Searching crystals of space group I-4m2 that contain oxygen for a target band gap

The task is to find which of 16 crystals of space group I-4m2 that contain oxygen has a band gap of 4.60 eV, within 0.20 eV. The band gap is computed with PBEsol in the unnamed code, one candidate at a time. The table below lists the mean nearest-neighbour distance of each candidate, taken from earlier calculations.

| candidate | mean nearest-neighbour distance (Å) |
|---|---|
| Th2SiGeO8 | 1.81 |
| Sc3Ta2N3O4 | 2.02 |
| La3Mo2N3O4 | 2.13 |
| Hf2GeSnO8 | 1.89 |
| Zr2SiGeO8 | 1.76 |
| MgZn2O3 | 1.97 |
| LaTa2CuO7 | 2.01 |
| Cd5S4O | 2.43 |
| LaTa2AgO7 | 2.03 |
| NbInO4 | 2.00 |
| Hf2SiSnO8 | 1.84 |
| ZrTiO4 | 1.98 |
| YTaSi2O8 | 1.72 |
| LiLaNb2O7 | 2.01 |
| NbSbO4 | 2.02 |
| CsTlOs4O12 | 2.02 |

For crystals of space group I-4m2 that contain oxygen, previous results indicate that the band gap mostly falls as the mean nearest-neighbour distance rises: a larger mean nearest-neighbour distance tends to mean a smaller band gap. The choice of candidate follows this trend.

First up is Hf2GeSnO8, with a calculated band gap of 3.18 eV.

Too low. We move to a crystal with a smaller mean nearest-neighbour distance, namely Zr2SiGeO8 (1.76 Å), which gives 4.69 eV.

That meets the requirement, and this crystal is the one the search was after. The search took two runs.